Dependence of the mean nearest-neighbour distance of Re (hcp) on share of Re replaced by Os

Target: mean nearest-neighbour distance of Re (hcp) equal to 2.7193 Å (tolerance 0.0030 Å). Varied: share of Re replaced by Os. Method: SG4, VASP. Calculations are available only at 0, 12.5, 50, 87.5 and 100 %.

The search starts at 50 %, which gives 2.6859 Å.

Too low. To find the direction, the next run is made at 0 %, giving 2.7319 Å.

Fitting a straight line to the last two results puts the target near 14 %. The run at 12.5 %, the closest available setting, gives 2.7190 Å.

The result matches 2.7193 Å within the tolerance. The search ends after three runs.

Each run is given below, in the sequence in which it was carried out.

| share replaced (%) | mean nearest-neighbour distance (Å) |
|---|---|
| 50 | 2.6859 |
| 0 | 2.7319 |
| 12.5 | 2.7190 |